The task is to find, among 13 nitrogen interstitials, one with a defect formation energy within 0.20 eV of -1.77 eV. Each candidate requires a separate PET-OMat-S calculation in UPET 0.3.1.

Values of maximum shift of a host atom for the candidates, from earlier calculations:

```
candidate   crystal structure                                                                   defect  max. shift of a host atom (Å)
Sc3AlIn2N6               P31m                                         N interstitial, cell of 37 atoms                          0.218
ZrN                 NiAs type                                         N interstitial, cell of 37 atoms                          0.659
FeSi2                  P4/mmm                                         N interstitial, cell of 25 atoms                          0.350
AlGaIn2N4                  Pm                                         N interstitial, cell of 33 atoms                          0.609
Y2Sc3InN6                  Cm                                         N interstitial, cell of 25 atoms                          0.607
Rh                        fcc                                         N interstitial, cell of 28 atoms                          0.103
YScN2                    P3m1                                         N interstitial, cell of 37 atoms                          0.587
TiAl                  WC type                                         N interstitial, cell of 37 atoms                          0.060
Ga3InN4                P6_3mc                                         N interstitial, cell of 49 atoms                          0.652
YSc3In2N6                Pmm2                                         N interstitial, cell of 25 atoms                          0.476
MgCu4Sn                 F-43m                                         N interstitial, cell of 25 atoms                          0.409
Zr2Al                  I4/mcm                                         N interstitial, cell of 25 atoms                          0.126
W2B                    I4/mcm  N interstitial, −2% biaxial strain in the (001) plane, cell of 25 atoms                          0.288
```

Among nitrogen interstitials, a larger maximum shift of a host atom has in earlier results mostly gone with a higher defect formation energy. The choice of candidates follows this rule.

Calculation begins with the N interstitial in AlGaIn2N4, which gives 2.99 eV. Too high. Next: the N interstitial in TiAl, with a smaller maximum shift of a host atom (0.060 Å). Result: -1.63 eV. This crystal is the one sought, and the search ends after two runs.